Which of 14 crystals of space group Cm that contain nitrogen has a mean nearest-neighbour distance of 1.684 Å, within 0.020 Å? Calculations with r2SCAN in the unnamed plane-wave code, one candidate at a time, can find out. The mean atomic mass of every candidate is already known and is listed below.

```json
[
  {"candidate": "Sc3AlGaN5", "mean atomic mass (u)": 30},
  {"candidate": "Ta5NbN3", "mean atomic mass (u)": 116},
  {"candidate": "Ti4SN4O", "mean atomic mass (u)": 30},
  {"candidate": "Ga5InN6", "mean atomic mass (u)": 46},
  {"candidate": "Zr2HfN3", "mean atomic mass (u)": 67},
  {"candidate": "Al6AsN5", "mean atomic mass (u)": 26},
  {"candidate": "Hf2Ti3NbN6", "mean atomic mass (u)": 56},
  {"candidate": "Ta3Nb4VC5N3", "mean atomic mass (u)": 67},
  {"candidate": "SiGeN2O", "mean atomic mass (u)": 29},
  {"candidate": "Ti3CrAlN5", "mean atomic mass (u)": 29},
  {"candidate": "GaB3P2N2", "mean atomic mass (u)": 24},
  {"candidate": "B6AsN5", "mean atomic mass (u)": 17},
  {"candidate": "Al2GaIn3N6", "mean atomic mass (u)": 46},
  {"candidate": "Ga6AsN5", "mean atomic mass (u)": 47}
]
```

For crystals of space group Cm that contain nitrogen, earlier calculations suggest that the mean nearest-neighbour distance is mostly larger when the mean atomic mass is higher. The choice of candidates follows that trend. A calculation for Ti3CrAlN5 opens the search and yields 2.040 Å. Too high, then. Next is B6AsN5, whose mean atomic mass of 17 u is lower, and it yields 1.606 Å. By a linear estimate from the last two results, the target lies near a mean atomic mass of 19 u. The closest remaining candidate is GaB3P2N2, at 24 u, which yields 1.677 Å. This crystal fits, and the search ends here.